## Finding a crystal with a chosen band gap among crystals that contain nitrogen

Among 11 crystals that contain nitrogen, we want one whose band gap comes to 0.79 eV, within 0.10 eV. The calculations use r2SCAN in the unnamed code, one candidate at a time.

The table below lists the mean atomic mass of each candidate, which we already know.

```
candidate  structure  mean atomic mass (u)
GdN             P4mm                 85.63
Ga4AsN3        I-42m                 49.48
CsVN2          Fd-3m                 52.97
H3C5I2N         Fmm2                 30.08
GaAlN2          P3m1                 31.18
GaN             I4mm                 41.87
TaN        rock salt                 97.48
Ga2PN          I-42d                 46.11
VN2           I4/mcm                 26.32
Ga3AlN4        P-43m                 36.52
AlGa7N8         P3m1                 39.19
```

We can use a trend seen in earlier results for crystals that contain nitrogen. Those with a higher mean atomic mass mostly have a smaller band gap, which tells us where to look. First we calculate GaAlN2 and get a band gap of 3.39 eV. Since the result is too high, the next candidate should have a higher mean atomic mass. We take GdN (85.63 u) and get 0.00 eV. We are below the target, which points to a lower mean atomic mass. The next candidate is CsVN2, with a mean atomic mass of 52.97 u, and it gives 0.77 eV. That is the crystal we wanted. The search ends here.